Which of 12 crystals of space group P3m1 has an elastic constant C33 of 621 GPa, within 20 GPa? To find out, we calculate the elastic constant C33 of one candidate after another with PET-MAD-S 1.6 in UPET 0.3.1. For each candidate, the mean nearest-neighbour distance is already known from previous calculations. The values are:

```
candidate     mean nearest-neighbour distance (Å)
CdHg2Se3                                     2.67
In4SbAs2P                                    2.63
TiTaAl2                                      2.82
MgCdHgSe3                                    2.62
TaW2Mo2C5                                    2.20
InB3N4                                       1.60
Zn3Hg3Te4Se2                                 2.64
ZnHgTeSe                                     2.56
Ti3Ta2NbC6                                   2.19
Ti3NbAl2N2                                   2.27
Al6SbN5                                      1.96
GeSn3C2                                      2.26
```

For crystals of space group P3m1, previous results indicate that the elastic constant C33 is mostly lower where the mean nearest-neighbour distance is larger. This trend is used to choose candidates.

The search begins with In4SbAs2P. Its calculated elastic constant C33 is 108 GPa. Since the value is too low, the next candidate is InB3N4, with a smaller mean nearest-neighbour distance of 1.60 Å. Its result is 615 GPa. Since this is within the tolerance of the target, no further crystals need to be examined.